For Sn3As2 (Pn-3m), the mean nearest-neighbour distance is to be brought to 2.8858 Å, within 0.0010 Å, by varying the pressure. Calculations with PBEsol in GPAW 26.7.0 supply the values. No setting other than 0, 0.5, 1 and 1.5 GPa is available for a run.

Run one is made at 0 GPa and gives 2.8956 Å. The current result is too high, and pressure usually brings the atoms closer together. This points to 1 GPa as the next setting. The run there gives 2.8763 Å. By a linear estimate from the two most recent runs, the target lies at about 0.51 GPa. At 0.5 GPa, the nearest available setting, the result is 2.8858 Å. With the target at 2.8858 Å, the result falls within the tolerance. The search therefore stops.